# Using biaxial strain in the (010) plane to steer Ca2TiPtO6 (C2/m) toward a chosen volume per atom

We look for the biaxial strain in the (010) plane that brings the volume per atom of Ca2TiPtO6 (C2/m) to 11.10 Å³, within 0.02 Å³, calculating each setting with PBEsol in VASP. The settings available for the runs are -1, -0.5, 0, +0.5 and +1 %, and no others.

The first run, at -0.5 %, gives 11.01 Å³.

So far the result is too low. We know that stretching a crystal usually gives it more volume, so the next run uses 0 %. It gives 11.09 Å³.

This is within the tolerance, so the search ends here.